To locate the strain along [001] under uniaxial stress giving a maximum atomic spin moment of 3.88 μB (within 0.01 μB) for Mn2ZnS3 (Immm), a series of LDA calculations was run in SIESTA 5.4.2. Before the properties were calculated, each structure had been relaxed at the PBEsol level. The grid of settings comprised 0, +1.5, +3 and +4.5 % only.

The initial setting was +1.5 %, giving 3.82 μB. As the first result lay below the target and its dependence on the setting was not yet known, the next run was made at +3 %. This gave 3.85 μB. A linear estimate from the last two runs placed the target near +4.5 %, so the next run was made at +4.5 %, the closest available setting. It gave 3.88 μB. This lay close enough to the target of 3.88 μB, and the search stopped after three runs.